A search was made for the biaxial strain in the (0001) plane at which the mean nearest-neighbour distance of Te (P3_221) equals 2.8465 Å to within 0.0010 Å, using r2SCAN+D3(BJ) as implemented in GPAW. Only the settings -1.6, -0.8, 0, +0.8 and +1.6 % can be examined, as the runs are restricted to these values.

The first calculation, at 0 %, gives 2.8428 Å. The result lies below the target. To find out which way to go, a further run at -0.8 % was performed, which gives 2.8469 Å. This is close enough to the target of 2.8465 Å, and the search ended after two runs. Exactly 2.8465 Å would correspond, by interpolation between the runs, to roughly -0.722 %.